Which of 11 crystals that contain copper has a volume per atom of 9.3 Å³, within 0.4 Å³? The volume per atom is calculated with PBEsol in VASP, one candidate at a time. Known for all candidates is the mean atomic mass, listed here:

| candidate | structure | mean atomic mass (u) |
|---|---|---|
| In3Cu | Cu3Au type | 102.00 |
| MgCu2 | cubic Laves | 50.47 |
| CuO | NiAs type | 39.77 |
| CuCl | R3m | 49.50 |
| CuI | P6_3/mmc | 95.22 |
| Al3Cu2 | Cm | 41.61 |
| Cu2Te | P6/mmm | 84.90 |
| CuAu | P4/mmm | 130.26 |
| GaCuSe2 | I-42d | 72.80 |
| CuI | NiAs type | 95.22 |
| AlCu3 | P6_3/mmc | 54.41 |

Earlier results for crystals that contain copper link mean atomic mass and volume per atom: where the mean atomic mass is higher, the volume per atom is mostly larger. This rule guides the search.

The first candidate is CuCl, and its volume per atom comes out as 18.6 Å³.

That lies above the target. Choosing a lower mean atomic mass leads to CuO, at 39.77 u, which gives 9.2 Å³.

This crystal is the one that was looked for, so the search ends here.